## Locating the biaxial strain in the (100) plane at which TaNbW2As8 (Cm) reaches a set volume per atom

We search for the biaxial strain in the (100) plane that brings the volume per atom of TaNbW2As8 (Cm) to 16.953 Å³, allowing 0.030 Å³, using PBEsol in VASP 6.6.1. The setting can take the values -3, -2, -1 and 0 %, and runs at intermediate settings are not possible.

We start at 0 % and obtain 17.205 Å³.

Setting -1 % is tried next and gives 16.974 Å³. The choice follows from the last result being too high, since stretching a crystal usually gives it more volume.

This is within the tolerance, so the search stops here.